Searching crystals that contain mercury for a chosen elastic constant C11

The aim was to find, among 12 crystals that contain mercury, one whose elastic constant C11 is 75.3 GPa to within 3.0 GPa, calculating candidates one after another with r2SCAN in GPAW 26.7.0. From earlier calculations, the candidates have the following values of mean nearest-neighbour distance.

| candidate | structure | mean nearest-neighbour distance (Å) |
|---|---|---|
| HgTe | P3_121 | 2.7249 |
| HgTe | wurtzite | 2.8483 |
| ZnHgS2 | P6_3mc | 2.3856 |
| NaHg | CsCl type | 3.1939 |
| MgHg2S3 | P3m1 | 2.5138 |
| Cd2HgTe2S | P3m1 | 2.6927 |
| LiGaHg2Te4 | I-4 | 2.6999 |
| Zn3HgSeS3 | P3m1 | 2.3752 |
| HgCdSe2 | P3m1 | 2.6639 |
| HgSe | wurtzite | 2.6843 |
| Cd2HgTe2Se | I-4m2 | 2.7563 |
| Hg2TeSe | R3m | 2.7239 |

Earlier results for crystals that contain mercury show that those with a larger mean nearest-neighbour distance mostly have a lower elastic constant C11, which guides the choice among these candidates. For NaHg, the first candidate, the elastic constant C11 is 23.1 GPa. This is too low, so we turned to a crystal with a smaller mean nearest-neighbour distance: Hg2TeSe, whose mean nearest-neighbour distance is 2.7239 Å, gives 66.1 GPa. A straight line through the last two results puts the target at a mean nearest-neighbour distance of about 2.6233 Å. Of the remaining candidates, HgCdSe2 (2.6639 Å) comes nearest, and it gives 70.5 GPa. Joining the last two results by a straight line suggests a mean nearest-neighbour distance of roughly 2.5984 Å. The closest remaining candidate is MgHg2S3, at 2.5138 Å, which yields 85.3 GPa. Taken together, the results so far and the rule guiding the search place the wanted crystal at a mean nearest-neighbour distance between 2.5138 Å and 2.6639 Å, but none of the remaining untried candidates falls in that range. The closest result was that of HgCdSe2, at 70.5 GPa, so the search ends here after four runs without a match.